Pressure needed for a chosen lattice parameter a in GaAuSe2 (P3m1)

Question: at which pressure does the lattice parameter a of GaAuSe2 (P3m1) come to 4.223 Å, within 0.005 Å? I answer it with PET-OMat-S calculations in UPET. Runs are possible at 0, 1, 2 and 3 GPa only.

I start at 0 GPa. It gives 4.238 Å. Current result: too high. Because pressure usually shortens the lattice parameters, the next setting is 2 GPa. It gives 4.187 Å. From a straight line through the last two runs: about 0.6 GPa. Next run at 1 GPa, the closest I can use. Result: 4.211 Å. Neither 0 GPa nor 1 GPa is within the tolerance, although the target falls between their results. Closest: 1 GPa, giving 4.211 Å. Linear interpolation puts 4.223 Å at about 0.6 GPa.